Which of 11 single layers has an electron affinity of 3.4 eV, within 0.1 eV? The electron affinity was calculated for one candidate at a time with HSE06@PBE in GPAW 26.7.0. Before these calculations, all structures were relaxed with PBE+D3(BJ).

Earlier calculations provide the band gap for every candidate, as given in the following table.

```
candidate  band gap (eV)
SnO                3.352
GaAgBr4            2.617
Zr2HfSe6           1.221
AlClO              7.372
Ga3Se2S            2.984
CaCl2              7.557
MgBr2              6.029
As2Te3             1.036
Bi4Sb2Te9          1.268
In2Cd2O5           1.915
ZrSnN2Cl2          2.623
```

For single layers, earlier results indicate that the electron affinity is mostly smaller where the band gap is larger. The choice of candidates follows this tendency.

The value obtained for Bi4Sb2Te9, the starting candidate, is 4.1 eV. As the result exceeds the target, the search moves to a larger band gap. The next candidate, ZrSnN2Cl2 (2.623 eV), yields 5.2 eV. The result for ZrSnN2Cl2 does not follow the expected trend and moves away from the target. The band gap is therefore only a partial guide, and further candidates are considered. To lower the result, a candidate with a larger band gap is needed. MgBr2, at 6.029 eV, gives 2.1 eV. The next candidate is SnO, selected for its smaller band gap of 3.352 eV, since the previous value was too low. Its result is 2.7 eV. The value lies below the target. Ga3Se2S, whose band gap is smaller at 2.984 eV, is therefore calculated next and gives 3.4 eV. This is the crystal that was looked for, and the search concludes after five runs.